The search seeks, among 13 crystals that contain mercury, one with a Young's modulus of 60.38 GPa to within 1.00 GPa, calculating each candidate in turn with PET-MAD-S 1.6 in UPET. The table lists the mean nearest-neighbour distance of each candidate as obtained in earlier calculations.

\begin{tabular}{lrr}
\hline
candidate & structure & mean nearest-neighbour distance (Å) \\
\hline
LiCuHgPbTe4 & I-4 & 2.667 \\
Zn6BeHgS8 & P3m1 & 2.302 \\
Be2Cd2HgSe5 & P3m1 & 2.427 \\
Zn3HgTe2S2 & P3m1 & 2.470 \\
Cd2HgTe2Se & P3m1 & 2.749 \\
CdHg4S5 & R3m & 2.562 \\
Al2HgS4 & I-4 & 2.305 \\
Cd4HgTe5 & P3m1 & 2.838 \\
LaZnHg2 & Heusler & 3.124 \\
Mg3ZnCd2Hg2Se8 & Cm & 2.560 \\
MgZn3HgTe5 & R3m & 2.677 \\
Cd2HgSeS2 & Cm & 2.567 \\
HgSnTeS & P4/mmm & 2.848 \\
\hline
\end{tabular}

For crystals that contain mercury, earlier results indicate that the Young's modulus mostly falls as the mean nearest-neighbour distance rises: a larger mean nearest-neighbour distance usually means a lower Young's modulus. This informs the selection. Calculation begins with CdHg4S5, whose Young's modulus is 34.58 GPa. Too low, so the search turns to a smaller mean nearest-neighbour distance, choosing Zn6BeHgS8 (2.302 Å), which gives 83.00 GPa. A straight line through the last two results puts the target at a mean nearest-neighbour distance of about 2.423 Å. Of those left, Be2Cd2HgSe5 comes nearest (2.427 Å) and gives 51.57 GPa. Since the value is too low, Al2HgS4 follows, with its smaller mean nearest-neighbour distance of 2.305 Å. The result is 60.24 GPa. This meets the target of 60.38 GPa within the tolerance, so the crystal is the one looked for.